At which shear strain between [010] and [100] does Si5Ge6Sn (Pm) reach a mean nearest-neighbour distance of 2.426 Å, within 0.001 Å? We answer this with PET-OMat-S calculations in UPET. We can run at 0, +1.8, +3.6 and +5.4 % only.

First, at 0 %: 2.435 Å. Since the opening run used a limiting setting and its value was too high, only one side is left to try. Running +1.8 % next gives 2.433 Å. That moved toward the target without reaching it. Further on, +3.6 % gives 2.430 Å. The linear estimate from the last two runs is about +6.0 %. At +5.4 %, the nearest setting available, the result is 2.426 Å. The target of 2.426 Å is thus met within the tolerance after four runs.